To find which of 8 crystals that contain magnesium has a band gap of 3.76 eV within 0.08 eV, I calculated the candidates one by one with LDA in GPAW. I took the geometries from a prior relaxation with HSE06. For all candidates, the mean atomic mass is known beforehand. The values are listed below.

```
candidate,structure,mean atomic mass (u)
MgCN2,R-3m,16.1
MgC2,P4_2/mnm,16.1
Mg2TeS,Cm,52.1
Mg5HgSe2S4,P3m1,50.7
KMg4As2P,P4/mmm,39.6
MgInAgSe3,Cm,80.7
Mg2C3,Pnnm,16.9
MgS,zinc blende,28.2
```

I picked the next candidate using a trend seen in earlier results for crystals that contain magnesium, where those with a higher mean atomic mass mostly have a smaller band gap.

For the first candidate, Mg5HgSe2S4, the calculation gives 1.16 eV.

Since the result falls short of the target, the next candidate has a lower mean atomic mass. I took MgCN2 (16.1 u) and obtained 3.71 eV.

With this result, the crystal meets the target value 3.76 eV, and no further candidates were needed.